**A search over pressure for the wanted volume per atom of Sr2CaMoO6 (Fm-3m)**

The goal is a volume per atom of 13.93 Å³ for Sr2CaMoO6 (Fm-3m), within 0.04 Å³. We look for the pressure that gives it. The runs use CHGNet 0.3.0 in the chgnet package. The catch is that runs exist for 0, 2, 4, 6 and 8 GPa and for nothing in between.

The search begins at 0 GPa, which gives 14.58 Å³. The value came out too high. What we know is that pressure lowers the volume per atom. So 2 GPa is the sensible next step. It gives 14.33 Å³. From a straight line through the last two runs, the target sits at roughly 5.2 GPa. Running at 6 GPa, the closest option, gives 13.91 Å³. That result falls inside the tolerance. The search ends here, with three runs in total.